We have 12 films that contain nickel. We want one with a work function of 4.07 eV, give or take 0.03 eV. Each candidate is calculated separately with PBE in GPAW. Earlier calculations give the mean nearest-neighbour distance of each candidate. The table below lists these values.

```
candidate       crystal structure                    film  mean nearest-neighbour distance (Å)
Ni2AgAu2(001)                   –  7 Å, Ni at the surface                                 2.56
Al3Ni(111)             Cu3Au type                  11.1 Å                                 2.61
Fe2NiCu(110)               P4/mmm                   5.4 Å                                 2.47
NiCuRu(110)                  I4mm                   3.7 Å                                 2.41
BaNiCuAs2(100)              I-4m2                   6.3 Å                                 2.55
NiCu4Ag(010)                   Cm                   5.5 Å                                 2.54
Fe3Ni5Cu2(110)                  –  9 Å, Cu at the surface                                 2.48
NiGe(010)                    Pmmn                   5.0 Å                                 2.38
NiSi(110)                    Pmmn                   8.9 Å                                 2.32
NiPdBi2(10-10)              P-3m1                   3.7 Å                                 2.70
Fe2Ni(001)                 I4/mmm                  16.6 Å                                 2.50
CoNiCuMo(100)               I-4m2                   7.2 Å                                 2.45
```

We can use earlier results for films that contain nickel. In these, a larger mean nearest-neighbour distance usually comes with a smaller work function. So the mean nearest-neighbour distance helps us choose.

The search starts at CoNiCuMo(100). There the work function is 4.71 eV. The value lies above the target. The next candidate should have a larger mean nearest-neighbour distance. Al3Ni(111) has 2.61 Å, and it gives 4.08 eV. This crystal is the one we wanted. The search ends after two runs.